**Finding the strain along [0001] under uniaxial stress at which Sn5Te3Se2 (R-3m) has the required mean nearest-neighbour distance**

At which strain along [0001] under uniaxial stress does the mean nearest-neighbour distance of Sn5Te3Se2 (R-3m) reach 3.1027 Å, within 0.0007 Å? This is answered with PET-MAD-S 1.6 calculations in UPET 0.3.1. The accessible settings are limited to -2.4, -1.2, 0, +1.2 and +2.4 %, and no intermediate values can be run.

Starting at 0 %, the result is 3.1085 Å.
It is known that stretching a crystal usually moves its atoms apart. With the current value too high, the search moves to -2.4 %, and the run returns 3.1024 Å.
That result lies within the tolerance, so the search stops here after two runs.
For exactly 3.1027 Å, interpolation between runs gives about -2.28 %.